# Tuning the density of ScNiSb (half-Heusler) by strain along [001] under uniaxial stress

We search for the strain along [001] under uniaxial stress that brings the density of ScNiSb (half-Heusler) to 6.80 g/cm³ ± 0.01 g/cm³, using PET-OMat-S+D3(BJ) in UPET 0.3.1. The accessible settings are limited to -2.4, -1.2, 0, +1.2 and +2.4 %.

A first calculation at 0 % returns 6.84 g/cm³. The value so far is too high. Since stretching a crystal usually lowers its density, the next run uses +2.4 %, which gives 6.75 g/cm³.

A straight line through the last two runs reaches the target at about +1.1 %. The nearest available setting is +1.2 %, which gives 6.80 g/cm³. This is within the tolerance, so the search ends after three runs.